The aim was a band gap of 1.584 eV for K3P (P6_3/mmc), with a tolerance of 0.003 eV, reached by varying the thickness of a film with (0001) faces. All runs were done in GPAW 26.7.0 at the PBE0@PBE level. All crystals were taken in structures that had already been relaxed with LDA. Runs were available for 4.9, 9.7, 14.6 and 19.4 Å, and only for these.

A first run was made at 14.6 Å. It gave 1.576 eV. The value was below the target. With one run only the direction was unknown, so 9.7 Å was tried next, giving 1.559 eV. Going the other way, the next run at 19.4 Å gave 1.583 eV. This lay close enough to 1.584 eV, and the search was ended after three runs.